The aim is a lattice parameter a of 4.62 Å for SnO2 (rutile), within 0.03 Å, and the setting to vary is the share of Sn replaced by Si. Each run is a PET-OMAD-S calculation in UPET. Keep in mind that the only settings I am able to compute are 0, 25, 50, 75 and 100 %.

To start, I take 75 % and get 4.35 Å.

The value is too low. With only one run I cannot yet tell in which direction to move, so I make a second run at 25 %, which gives 4.64 Å.

That meets the target 4.62 Å within the tolerance, and I stop.